## The pressure at which HfPbSO2 (P4/mmm) attains a chosen band gap

We next determine the pressure that gives HfPbSO2 (P4/mmm) a band gap of 1.37 eV, within 0.01 eV, through a series of rev-vdW-DF2 calculations in CP2K. Runs are available at 0, 5, 10 and 15 GPa and at no other settings.

Our first calculation was done at 0 GPa. It yields 1.43 eV. Because the first run was already at a limit of the range and came out too high, the remaining choices all fall on one side. 10 GPa was next in line and produced 1.36 eV. The run at 10 GPa gives 1.36 eV, which meets the target, so we stop here after two runs. By interpolation between the runs, the setting for exactly 1.37 eV is about 8.57 GPa.